We look for the share of As replaced by Sb at which Mg3As2 (Pn-3m) has a lattice parameter a of 6.3125 Å, within 0.0200 Å, using r2SCAN calculations in the unnamed plane-wave code. Calculations are available only at the following settings: 0, 25, 50, 75 and 100 %.

A first calculation at 25 % yields 6.2721 Å. Since the result is too low and one run cannot tell the direction, a second run follows at 0 %. It gives 6.1630 Å.

That moved away from the target. A run on the other side, at 50 %, gives 6.3852 Å. The search ends without a match. Settings 25 % and 50 % are neighbours, and their results enclose the target of 6.3125 Å, yet both miss the tolerance. Closest is 25 % at 6.2721 Å. Linear interpolation places the target near 34 %.